Calculations (PBE+D3, GPAW) are used to find at which thickness of a film with (001) faces the density of states near the Fermi level of SiC (rock salt) equals 0.546 states/eV per atom, to within 0.020 states/eV per atom. The calculations used structures previously relaxed with PBE. Calculations can be carried out at 4.1, 8.1, 12.2 and 16.2 Å and at no other settings.

Starting at 8.1 Å, a value of 0.304 states/eV per atom is found. Too low, but one run does not show which way to go. At 4.1 Å, 0.558 states/eV per atom is obtained. The result lies within the tolerance of the target, so the search was ended after two runs.